**Selecting from crystals that contain aluminium by longitudinal speed of sound**

Which of 13 crystals that contain aluminium has a longitudinal speed of sound of 6.311 km/s, within 0.100 km/s? The longitudinal speed of sound is calculated for one candidate at a time with SevenNet-0 in SevenNet. Earlier calculations give the following values of volume per atom for the candidates.

| candidate | volume per atom (Å³) |
|---|---|
| Y3Al2InN6 (P3m1) | 15.73 |
| ZrHfAl4C5 (R3m) | 12.05 |
| Sc2Al2SiO8 (C2/m) | 10.41 |
| GaAl3As4 (Pmm2) | 23.57 |
| AlInO3 (R-3c) | 10.33 |
| AlW2Mo3 (Pm) | 15.90 |
| Zn2Al3GaO8 (R-3m) | 10.02 |
| Al3CoCu (P3m1) | 14.16 |
| Al2CuPt (P3m1) | 15.06 |
| Al8Co3 (C2/m) | 13.37 |
| Al2Co5 (R-3m) | 11.42 |
| Zr4AlPb (P-6m2) | 22.17 |
| Al5GaAs2N4 (P31m) | 14.50 |

Earlier results for crystals that contain aluminium show that those with a larger volume per atom mostly have a lower longitudinal speed of sound. This guides the choice of candidates.

The search begins with AlW2Mo3, which gives 4.814 km/s. For Al2Co5, chosen for its smaller volume per atom of 11.42 Å³ after a result that was too low, the calculation gives 6.331 km/s. With this crystal found, the search is complete after two runs.